Finding the share of N replaced by C that gives YSc2Al2InN6 (P1) a target distance to the site's neighbours

Calculations with SevenNet-l3i5, done in SevenNet 0.13.0, are used to find the share of N replaced by C at which the distance to the site's neighbours of YSc2Al2InN6 (P1) comes to 2.10 Å, within a tolerance of 0.01 Å. For reference, the available settings are 0, 5.56, 8.33 and 16.67 %, and no others.

A first run is made at 8.33 %. The result is 2.15 Å.

With the value too high and only one point so far, we add a run at 16.67 %, which gives 2.19 Å.

The last step went the wrong way, so the next run is at 5.56 %, on the other side. It gives 2.13 Å.

A linear estimate from the last two runs puts the target near 0.0 %. The closest setting that can be used is 0 %, and it gives 2.10 Å.

This lies within the tolerance, so the search ends after four runs.